The task is to find a crystal among 11 crystals that contain niobium whose longitudinal speed of sound is 6.53 km/s. A deviation of 0.09 km/s is allowed. We calculate one candidate after another with PET-OMat-S in UPET.

The table below lists the candidates with their known mean atomic mass.

| candidate | structure | mean atomic mass (u) |
|---|---|---|
| Nb3Co6CuW3 | Cm | 95.95 |
| NbWMoSi6 | I4mm | 60.13 |
| NbSi2 | P6_422 | 49.69 |
| Zr2Hf2NbN5 | Cm | 70.24 |
| NbCoRuMo | Pmmm | 87.21 |
| Ti3TaNb4Ru8 | P4mm | 94.05 |
| TiNb3N4 | R-3m | 47.83 |
| TaNbMo2 | Cmmm | 116.44 |
| TiNb2Al9 | C2/m | 39.71 |
| TiNbVN3 | P3m1 | 38.96 |
| Zr2Hf2NbVN6 | P3m1 | 63.94 |

For crystals that contain niobium, earlier results link two properties. A higher mean atomic mass mostly comes with a lower longitudinal speed of sound. We pick candidates with this in mind. We begin with NbCoRuMo, which gives 5.69 km/s. Too low. We move to a lower mean atomic mass and choose Zr2Hf2NbVN6 (63.94 u). The result is 6.61 km/s. The tolerance is met. We have found the crystal we were looking for.